## Dependence of the mean nearest-neighbour distance of AlGa2InO6 (R3) on biaxial strain in the (0001) plane

This section locates, by MACE-MPA-0 calculations in MACE 0.3.16, the biaxial strain in the (0001) plane for which the mean nearest-neighbour distance of AlGa2InO6 (R3) equals 1.961 Å within 0.001 Å. Calculations are available only at -0.5, 0, +0.5 and +1 %.

The first run, at 0 %, gives 1.950 Å. The value so far is too low. Since stretching a crystal usually moves its atoms apart, the next run used +1 %, which gave 1.961 Å. This result lies within the tolerance, which ends the search after two runs.